# Finding the strain along [001] under uniaxial stress that gives Sr2PdO3 (Immm) its target volume per atom

At which strain along [001] under uniaxial stress does the volume per atom of Sr2PdO3 (Immm) hit 14.89 Å³, within 0.01 Å³? We find out by running PBEsol calculations in VASP. We can run the calculations at -1, 0, +1 and +2 % and at no other settings.

Our first run is at 0 %. It comes out at 14.81 Å³.

So far the result is too low. We know that stretching a crystal usually gives it more volume, so that points to +1 % as the next setting. It gives 14.89 Å³. That result is within the tolerance, which wraps up the search after two runs.